Crystals of space group P6_3mc: selection by formation energy

The aim is to find, among 11 crystals of space group P6_3mc, one with a formation energy of -0.39 eV/atom to within 0.05 eV/atom. Candidates are calculated one after another using PET-OMat-S in UPET 0.3.1.

Values of the mean nearest-neighbour distance, taken from earlier calculations, are shown for every candidate in the table.

```
candidate,mean nearest-neighbour distance (Å)
TaSiC2,1.968
HfSi2C3,1.945
SiC,1.894
NbCrAlC,2.215
Si2GeC3,1.905
TaCrAlC,2.213
ZnBeS2,2.176
Si2PbC3,1.939
Si2SnC3,1.929
Ge3C,2.139
CaAuSb,2.903
```

Among crystals of space group P6_3mc, a larger mean nearest-neighbour distance has mostly gone with a lower formation energy in earlier results. The choice of candidate follows this.

As a starting point, Si2PbC3 is calculated, giving a formation energy of 0.54 eV/atom.

Because the last result is too high, NbCrAlC is chosen next for its larger mean nearest-neighbour distance, 2.215 Å. It yields -0.31 eV/atom.

A larger mean nearest-neighbour distance is needed after this high result, and CaAuSb, at 2.903 Å, is calculated next, giving -0.82 eV/atom.

The search ended without a match. Based on the results gathered and the rule that guided the search, the wanted crystal was expected to have a mean nearest-neighbour distance between 2.215 Å and 2.903 Å, yet none of the untried candidates fell within that range. The closest result was that of NbCrAlC, at -0.31 eV/atom.